**Share of O replaced by S as a control on the volume per atom of Zn5CdO6 (P3m1)**

For Zn5CdO6 (P3m1), the goal is a volume per atom of 12.8 Å³ within 0.5 Å³, and the share of O replaced by S that gives it is sought through LDA calculations in the unnamed plane-wave code. Only the settings 0, 33.3, 50, 83.3 and 100 % were available for the runs.

At 33.3 %, the first run yields 14.2 Å³.

This is too high, and one run does not show which way to go, so a second run is made at 83.3 %. It gives 18.1 Å³.

Drawing a straight line through the last two results puts the target at about 15 %. Of the available settings, 0 % is nearest, and it gives 11.9 Å³.

None of the settings meets the tolerance. The results for 0 % and 33.3 %, which are neighbours, lie on either side of 12.8 Å³. Closest is 0 % with 11.9 Å³, and linear interpolation between the two places the target near 13 %.

The table that follows gives every run in the sequence in which it was carried out.

```
share replaced (%)	volume per atom (Å³)
33.3	14.2
83.3	18.1
0	11.9
```